### Matching a target band gap within sheets that contain bromine

The aim is to find, among 10 sheets that contain bromine, a crystal with a band gap of 1.784 eV, to within 0.100 eV. Each candidate is calculated in turn with PBE in Quantum ESPRESSO 7.5.

For each candidate, the mean nearest-neighbour distance is already known from earlier calculations:

| candidate | mean nearest-neighbour distance (Å) |
|---|---|
| KBr | 3.29 |
| GeSn3Br2N2 | 2.31 |
| Zr2BrN2Cl | 2.38 |
| BiSbI2Br4 | 2.91 |
| BiSBr | 2.85 |
| VBrO | 2.15 |
| TaNbIn2P4Br4 | 2.54 |
| LiCuBr2 | 2.51 |
| WPBr | 2.52 |
| V3CrBr4O4 | 2.15 |

Within sheets that contain bromine, earlier results link a larger mean nearest-neighbour distance to a larger band gap in most cases. I let this steer the search.

I start with V3CrBr4O4, which gives 0.000 eV. Too low. I pick WPBr, with a larger mean nearest-neighbour distance of 2.52 Å, and get 0.334 eV. Below the target, so the next candidate should have a larger mean nearest-neighbour distance. BiSbI2Br4, at 2.91 Å, gives 2.437 eV. The linear estimate from the last two runs is a mean nearest-neighbour distance near 2.79 Å. The closest remaining candidate is BiSBr, at 2.85 Å. It gives 1.738 eV. The result is close enough to 1.784 eV. I take this crystal as the answer.